## Choice of biaxial strain in the (001) plane for a target volume per atom in TaV2SbO10 (P4)

The biaxial strain in the (001) plane at which the volume per atom of TaV2SbO10 (P4) equals 12.31 Å³, to within 0.04 Å³, is found by calculations in VASP 6.6.1 with PBEsol. Runs can be carried out at -1.6, -0.8, 0, +0.8 and +1.6 % and at no other setting.

The first run, at +0.8 %, gives 12.86 Å³. The value so far is too high. Since stretching a crystal usually gives it more volume, the next run uses -0.8 %. It gives 12.49 Å³.

A straight line through the last two runs reaches the target at about -1.58 %. The nearest available setting is -1.6 %, which gives 12.31 Å³. The deviation from the target 12.31 Å³ is within the tolerance. The search ends here.